This entry records the search for the strain along [110] under uniaxial stress at which the volume per atom of LaTa2AgO7 (I-4m2) reaches 14.63 Å³, within 0.01 Å³. Each run is a PET-MAD-S 1.6 calculation performed in UPET 0.3.1. Calculations are available only at the following settings: -2, -1, 0, +1 and +2 %.

A first calculation at 0 % returns 14.70 Å³. So far the result is too high. It is known that stretching a crystal usually gives it more volume. The search therefore moves to −1 %, which yields 14.66 Å³. A straight line through the last two runs reaches the target at about −1.8 %. The nearest available setting is −2 %, which gives 14.63 Å³. This lies within the tolerance around the target of 14.63 Å³, and the search ends after three runs.